The aim is to find the share of Sc replaced by Ga at which ScN (rock salt) has a density of 6.2 g/cm³, within 0.1 g/cm³. Each run is a PBE calculation in Quantum ESPRESSO 7.5. No settings other than 0, 25, 50, 75 and 100 % can be run.

The search begins at 0 %, which gives 4.3 g/cm³. The value from the first run, taken at a range limit, is under the target. The search continues on the one open side with 25 %, which gives 4.8 g/cm³. A linear estimate from the last two runs puts the target near 95 %. The next run is at 100 %, the closest setting available, and gives 7.2 g/cm³. From the last two runs, a linear estimate gives roughly 69 %. The closest setting that can be used is 75 %. It yields 6.2 g/cm³. This is within the tolerance, and the search ends after four runs.